Question: which of 13 crystals of space group P6_3mc that contain sulfur reaches a band gap of 1.5 eV, to within 0.1 eV? Candidates are run one after another with r2SCAN+rVV10 in VASP. For the structures, we relied on a prior relaxation with PBE+D3(BJ).

Here is the mean atomic mass of every candidate, known beforehand:

```
candidate  mean atomic mass (u)
WTeS                        114
WSeS                         98
Al2SeS                       41
ZrSeS                        67
GaInS2                       62
HfS2                         81
GaS                          51
ReSeS                        99
ZrS2                         52
MoTeS                        85
MoSeS                        69
TiSeS                        53
SnS2                         61
```

The choice is guided by earlier results for crystals of space group P6_3mc that contain sulfur, where the band gap is mostly smaller when the mean atomic mass is higher.

The search begins with MoTeS, at 0.4 eV. That is too low, so next comes a crystal with a lower mean atomic mass: Al2SeS, at 41 u. It gives 1.5 eV. That matches the target of 1.5 eV, so the search ends here.